Target: a volume per atom of 17.75 Å³ ± 0.01 Å³ for Ta (bcc). Parameter varied: biaxial strain in the (001) plane. Method: PBEsol, VASP. No setting other than 0, +0.5, +1 and +1.5 % can be used in the runs.

First setting: 0 %. Result: 17.69 Å³.

The current result is too low. It is known that stretching a crystal usually gives it more volume, so the search moves to +0.5 %, where the value is 17.75 Å³.

This meets the target of 17.75 Å³ within the tolerance, and the search stops here.